## A search of crystals that contain aluminium for a prescribed mean nearest-neighbour distance

Among 13 crystals that contain aluminium, we seek a crystal whose mean nearest-neighbour distance equals 1.8287 Å to within 0.0300 Å. Candidates are calculated one after the other with PBE, using SIESTA 5.4.2.

For all candidates the mean atomic mass is available in advance. It is listed below.

| candidate | mean atomic mass (u) |
|---|---|
| ScAl2BSb4 (P3m1) | 74.60 |
| AlCd2AgO4 (P2/m) | 52.96 |
| AlRu2W (Heusler) | 103.24 |
| Al2CoNi2 (Imm2) | 46.06 |
| AlCuPtRu2 (I4mm) | 97.55 |
| YAl4N5 (R-3m) | 26.69 |
| Al3Ni5 (Cmmm) | 46.80 |
| GaAlN2 (Cm) | 31.18 |
| LiAlW2O8 (P2) | 44.13 |
| Al2O3 (Fdd2) | 20.39 |
| AlCuAgRh (F-43m) | 75.33 |
| AlBSb2 (P-4m2) | 70.33 |
| AlNi (CsCl type) | 42.84 |

Within crystals that contain aluminium, those with a higher mean atomic mass have in earlier results mostly shown a larger mean nearest-neighbour distance. The next candidate is chosen with this in mind.

The search begins with Al3Ni5. Its mean nearest-neighbour distance is 2.4490 Å. Too high a result calls for a lower mean atomic mass. The candidate Al2O3, at 20.39 u, gives 1.8347 Å. The result for Al2O3, 1.8347 Å, meets the target of 1.8287 Å. The search ends after two runs.